For NiCu7Ag2Pt2 (Pmmm), the biaxial strain in the (001) plane is sought at which the density equals 12.082 g/cm³ within a tolerance of 0.020 g/cm³. The calculations use PBEsol in VASP. At settings other than -3.6, -2.4, -1.2 and 0 %, no runs could be done.

The calculation at 0 % serves as a starting point and gives 11.994 g/cm³.

It is known that stretching a crystal usually lowers its density. With the current value too low, the search therefore moves to -1.2 %, where the result is 12.085 g/cm³.

The deviation from the target is now within the tolerance, and the search is concluded.